The volume per atom of BaSrHf2O6 (P4/mmm) as a function of the biaxial strain in the (110) plane

The aim here is to find the biaxial strain in the (110) plane at which BaSrHf2O6 (P4/mmm) has a volume per atom of 13.83 Å³, to within 0.03 Å³, using PBEsol in VASP 6.6.1. We can run calculations at -1.6, -0.8, 0, +0.8 and +1.6 %, and at no other settings.

The first run, at −0.8 %, gives 13.89 Å³. So far the value is too high. Since stretching a crystal usually gives it more volume, the next run moves to the side that this points to, with −1.6 %, and gives 13.74 Å³. No available setting works here. The neighbouring settings −1.6 % and −0.8 % bracket the target of 13.83 Å³, yet both miss it by more than the tolerance. The closest result comes from −0.8 %, at 13.89 Å³. Drawing a straight line between the two results puts the target at roughly −1.12 %.